### Share of Bi replaced by Sb needed for a given volume per atom in VAlBi (P3_112)

Runs with PBE in VASP 6.6.1 are used to find the share of Bi replaced by Sb at which VAlBi (P3_112) reaches a volume per atom of 18.0 Å³. A deviation of up to 0.1 Å³ is accepted. The runs are limited to 0, 33.3, 66.7 and 100 %.

The search begins with a run at 33.3 %, which gives 18.2 Å³.

The value is too high. With one point the direction is unclear. At 66.7 %, the second run gives 17.7 Å³. The search ends without a match. Settings 33.3 % and 66.7 % are neighbours, and 18.0 Å³ falls between their results. Neither lies within the tolerance. Closest is 33.3 %, which gives 18.2 Å³. Interpolating between the two results gives about 47 %.